# Exercise: choosing among germanium-doped crystals by substitution energy

Find, among 9 germanium-doped crystals, one with a substitution energy of 1.074 eV within 0.060 eV. Each candidate is calculated in turn with PBEsol in GPAW.

From earlier calculations, the candidates have the following values of distance to the site's neighbours.

```
candidate	crystal structure	defect	mean distance to neighbours (Å)
CuBS2	I-42d	Ge-doped, cell of 32 atoms	2.35
AlB2Sb2As	P3m1	Ge-doped, cell of 24 atoms	2.05
MnGa4	Im-3m	Ge-doped, cell of 30 atoms	2.36
In2CuS4	spinel	Ge-doped, cell of 28 atoms	2.45
AlBN2	P-4m2	Ge-doped, −1% biaxial strain in the (001) plane, cell of 32 atoms	1.85
TiAl3	I4/mmm	Ge-doped, cell of 36 atoms	2.82
Ga2InBAs4	Pm	Ge-doped, cell of 32 atoms	2.56
Pb6SeS5	P2/m	Ge-doped, cell of 24 atoms	2.84
Al2B3P5	Cm	Ge-doped, cell of 30 atoms	2.33
```

Use the trend found earlier for germanium-doped crystals: a larger distance to the site's neighbours mostly means a lower substitution energy.

The search begins with Ge-doped In2CuS4, giving 0.248 eV. This is too low, so a crystal with a smaller distance to the site's neighbours comes next: Ge-doped Al2B3P5, with a distance to the site's neighbours of 2.33 Å. It gives 0.957 eV. To bring the value up, we choose a smaller distance to the site's neighbours. Ge-doped AlB2Sb2As has 2.05 Å and gives 1.055 eV. This crystal meets the tolerance and ends the search.